**Pressure needed to reach a target Fermi velocity for Sn (I4_1/amd)**

Goal: find the pressure at which Sn (I4_1/amd) has a Fermi velocity of 13.439 ×10⁵ m/s within 0.050 ×10⁵ m/s, using PBEsol calculations in the unnamed plane-wave code. At settings other than 0, 2, 4, 6 and 8 GPa, no runs can be done.

The search begins at 0 GPa, with a result of 12.847 ×10⁵ m/s.

A first run at the outermost setting fell short, giving a value that was too low. Settings on the opposite side are all that remain. At 4 GPa, the result is 13.421 ×10⁵ m/s. This falls within the tolerance, so the search for 13.439 ×10⁵ m/s ends with two runs.